### Search over strain along [100] under uniaxial stress for a chosen mean nearest-neighbour distance of AlGaIn2N4 (Cm)

The question is which strain along [100] under uniaxial stress brings the mean nearest-neighbour distance of AlGaIn2N4 (Cm) to 1.9595 Å, within 0.0005 Å. Each run uses PBEsol in Quantum ESPRESSO. Available settings for runs: -0.75, 0, +0.75 and +1.5 %, and none in between.

A first calculation at 0 % yields 1.9630 Å. It is known that stretching a crystal usually moves its atoms apart. With the current value too high, the next setting is -0.75 %, giving 1.9596 Å. The result lies within tolerance, and the search is complete after two runs.